PBE0@PBE calculations in GPAW, one candidate at a time, are used to find which of 10 films with (11-20) faces reaches an ionisation energy of 6.852 eV within 0.060 eV. The calculations use structures previously relaxed with PBEsol.

Each candidate's band gap, taken from earlier calculations, is listed in the table.

| candidate | crystal structure | film | band gap (eV) |
|---|---|---|---|
| CdZnS2(11-20) | P3m1 | 7.9 Å | 4.0 |
| Li2TaNbO6(11-20) | R-3 | 5.2 Å | 6.1 |
| GaN(11-20) | wurtzite | 4.8 Å | 3.3 |
| CdS(11-20) | wurtzite | 6.2 Å | 3.7 |
| Cd2PI(11-20) | P3m1 | 10.9 Å | 2.4 |
| ZnCdSeS(11-20) | R3m | 6.1 Å | 3.5 |
| Ga2AsP(11-20) | P3m1 | 7.8 Å | 2.9 |
| Zn3SeS2(11-20) | P3m1 | 5.8 Å | 4.0 |
| ZnSe(11-20) | wurtzite | 7.9 Å | 3.9 |
| Mg3P2(11-20) | P-3m1 | 8.3 Å | 2.3 |

Guided by earlier results, in which films with (11-20) faces with a larger band gap mostly show a higher ionisation energy, the search proceeds accordingly. Mg3P2(11-20) is tried first, with an ionisation energy of 5.107 eV. Since the value lies below the target, we turn to Zn3SeS2(11-20), whose band gap is larger at 4.0 eV. It gives 7.035 eV. A linear estimate places the target near a band gap of 3.8 eV. The closest remaining candidate, CdS(11-20) at 3.7 eV, yields 7.112 eV. CdS(11-20) departs from the expected trend, moving away from the target. Factors beyond the band gap matter, and the search continues. To lower the result, the next candidate has a smaller band gap: GaN(11-20) at 3.3 eV, yielding 6.837 eV. This crystal meets the target of 6.852 eV, ending the search after four runs.